Screening crystals that contain aluminium for a target band gap

Which of 14 crystals that contain aluminium has a band gap of 2.645 eV, within 0.100 eV? We calculate the band gap one candidate at a time with PBEsol in Quantum ESPRESSO 7.5. All structures had previously been relaxed with PBE, a different method from the one used for the properties. The table below gives the known mean atomic mass of each candidate.

```
candidate,structure,mean atomic mass (u)
Sc3AlB2N6,Cm,22
Al2SbP,Cm,52
AlAg,CsCl type,67
YSc2AlGa2N6,Pmm2,36
Al2Co,I4/mmm,38
Al3InO6,Cm,29
Al2Ni7Sn2,P-6m2,64
NaAlO2,R-3m,20
GaAlN2,Cm,31
Al2B3PN4,Imm2,17
AlGa5P6,P3m1,47
Al3NiRhRu,P4mm,57
Al5In3O12,P1,34
AlGa2InCu2O8,Pm,38
```

Since earlier results for crystals that contain aluminium show a higher mean atomic mass mostly accompanying a smaller band gap, the search among them relied on this tendency.

We begin with Al3NiRhRu, which gives 0.000 eV.

The result is below the target, so Al3InO6, with a lower mean atomic mass of 29 u, is calculated next and gives 2.967 eV.

A straight line through the last two results puts the target at a mean atomic mass of about 32 u. Of the remaining candidates, GaAlN2 comes closest (31 u), and it gives 2.719 eV.

Its value matches the target of 2.645 eV within the tolerance, so this crystal is the one the search was looking for.